We seek the biaxial strain in the (0001) plane at which the volume per atom of Cr2AlC (P6_3/mmc) comes to 11.99 Å³, within 0.03 Å³. Each run is a calculation with BLYP in SIESTA. Only the settings -1.2, 0, +1.2 and +2.4 % can be computed.

At 0 %, the calculation yields 11.60 Å³. The value so far is too low. It is known that stretching a crystal usually gives it more volume. The next setting is therefore +2.4 %, on the side this points to. It gives 11.98 Å³. The tolerance is satisfied. The search therefore ends.